A crystal with a formation energy of -0.7590 eV/atom, to within 0.0400 eV/atom, is to be found among 12 crystals of space group P-42m. Each candidate is calculated in turn with r2SCAN in GPAW.

The following table lists the candidates together with their volume per atom, taken from earlier calculations.

\begin{tabular}{lr}
\hline
candidate & volume per atom (Å³) \\
\hline
CaZn6CdS8 & 21.41 \\
ScAl2GaN4 & 11.71 \\
Al4SbAsP2 & 23.18 \\
Al2GaInSb4 & 30.49 \\
YAl2GaN4 & 12.49 \\
NaLiTiCu2Se4 & 23.62 \\
ZnIn2Se4 & 27.26 \\
ZnIn2S4 & 23.96 \\
AlGa2InSb4 & 30.34 \\
In4SbAsP2 & 28.48 \\
Al2GaInN4 & 11.91 \\
Cu2HgI4 & 34.04 \\
\hline
\end{tabular}

A trend known from earlier results for crystals of space group P-42m was used: a larger volume per atom mostly goes with a higher formation energy.

1. The calculation for the first candidate, Al2GaInSb4, yields -0.2521 eV/atom.
2. Since the value is too high, a candidate with a smaller volume per atom is chosen. CaZn6CdS8 (21.41 Å³) gives -1.0788 eV/atom.
3. A straight line through the last two results puts the target at a volume per atom of about 24.92 Å³. Of the remaining candidates, ZnIn2S4 comes closest with 23.96 Å³, and it gives -0.8416 eV/atom.
4. The last value lies below the target. Moving to a larger volume per atom, ZnIn2Se4 (27.26 Å³) is calculated, and -0.7563 eV/atom is obtained.

The target of -0.7590 eV/atom is matched within the tolerance by this crystal, and the search was closed after four runs.